The aim was to find the biaxial strain in the (001) plane at which the band gap of GeO2 (rutile) reached 1.22 eV, within 0.02 eV. This was determined by calculations with PBE in CP2K. Structural relaxation had been carried out separately, with PBEsol, prior to these calculations. Runs were possible only at the following settings: -2, -1, 0, +1 and +2 %.

Starting at +1 %, the calculation gave a value of 1.29 eV. The result exceeded the target. With only one run, the direction of change was not yet known, so a further run was made at +2 %, which gave 1.22 eV. This value satisfied the tolerance set for the target, and the search finished after two runs in total.